Tuning the density of InCuW2O8 (P2) by varying the strain along [001] under uniaxial stress

The task is to find the strain along [001] under uniaxial stress at which InCuW2O8 (P2) has a density of 7.721 g/cm³, within 0.004 g/cm³. For this, calculations are made with PBE in SIESTA 5.4.2. The choice of settings is limited, since a run can be set up only at -2, -1, 0, +1 and +2 %.

To begin with, a calculation is made at 0 %. It gives 7.702 g/cm³. The result obtained so far is too low. This can be corrected by using the fact that stretching a crystal usually lowers its density. On that basis −2 % is chosen, giving 7.740 g/cm³.

If a straight line is drawn through the last two results, the target is reached at about −1.0 %. The run is made at the nearest available setting, −1 %, and gives 7.720 g/cm³. The difference from the target, 7.721 g/cm³, is now within the tolerance, so the search can be ended.